## Crystals of space group P3m1 that contain nitrogen: a search by elastic constant C11

Task: among 12 crystals of space group P3m1 that contain nitrogen, find one with an elastic constant C11 of 396.5 GPa, within 20.0 GPa. Each candidate is calculated in turn with PET-MAD-S 1.6 in UPET. Earlier calculations give the formation energy of each candidate. The table lists them.

<table>
<tr><th>candidate</th><th>formation energy (eV/atom)</th></tr>
<tr><td>Al2Ga4As3N3</td><td>−0.408</td></tr>
<tr><td>V2WCN2</td><td>−0.889</td></tr>
<tr><td>VW2CN2</td><td>−0.526</td></tr>
<tr><td>Al2InPN2</td><td>−0.586</td></tr>
<tr><td>YAl4InN6</td><td>−1.241</td></tr>
<tr><td>HfTiCN</td><td>−1.362</td></tr>
<tr><td>YAlIn2N4</td><td>−0.782</td></tr>
<tr><td>Y2ScAlGa4N8</td><td>−1.059</td></tr>
<tr><td>Ga3SbPN</td><td>−0.087</td></tr>
<tr><td>Hf2WCN2</td><td>−1.009</td></tr>
<tr><td>Ga6SbAs3N2</td><td>−0.109</td></tr>
<tr><td>GaBSbN</td><td>0.043</td></tr>
</table>

Earlier results for crystals of space group P3m1 that contain nitrogen help here. In these, the elastic constant C11 is mostly lower when the formation energy is higher.

First candidate: YAlIn2N4. Result: 211.3 GPa.

That is too low. So a crystal with a lower formation energy is next: YAl4InN6, with −1.241 eV/atom. It gives 288.9 GPa.

Too low. Next is HfTiCN, whose formation energy is lower (−1.362 eV/atom). The result is 465.7 GPa.

Step back over the results. The rule and the values so far bound the formation energy from −1.362 eV/atom to −1.241 eV/atom. No untried candidate fits inside these bounds. Best value reached: 465.7 GPa, for HfTiCN. Runs made in total: three runs.